**Screen of crystals that contain boron by formation energy**

The target is a formation energy of -0.25 eV/atom, with a tolerance of 0.04 eV/atom, among 12 crystals that contain boron. Each candidate is calculated in turn with PBE in VASP 6.6.1.

The table below lists the volume per atom of each candidate, taken from earlier calculations.

```
candidate,volume per atom (Å³)
ScAl2GaB2N6 (Cm),10.5
Sc2BN3 (P-3m1),9.5
AlInB2As4 (R3m),19.9
Zr3V2MnB6 (Immm),11.9
Ga2B2SbP3 (Fmm2),17.6
Er3V11B4 (P6/mmm),14.4
AlGaBSb3 (P3m1),26.1
ScAl2BN4 (P3m1),10.5
Ni7Hg5B3 (Pmma),13.3
Cd3Ge3B2C2 (P-6m2),16.0
Hf2Nb4B4C (C2),13.6
FeNiB (Amm2),8.9
```

Earlier results for crystals that contain boron show that those with a larger volume per atom mostly have a higher formation energy. This guides the choice of candidates. A first calculation for ScAl2BN4 yields a formation energy of -1.04 eV/atom. Since the value is below the target, a candidate with a larger volume per atom is chosen: Ga2B2SbP3, at 17.6 Å³. Its result is -0.03 eV/atom. Following a straight line through the previous two results, a volume per atom of about 16.1 Å³ should hit the target. The candidate nearest to that is Cd3Ge3B2C2 (16.0 Å³), giving 0.89 eV/atom. This does not fit the rule of thumb: the result for Cd3Ge3B2C2 is further from the target, showing that volume per atom alone does not settle it. The search continues. With the result too high, Zr3V2MnB6 follows, having a smaller volume per atom of 11.9 Å³. It gives -0.23 eV/atom. The search ends here, since this crystal meets the target of -0.25 eV/atom.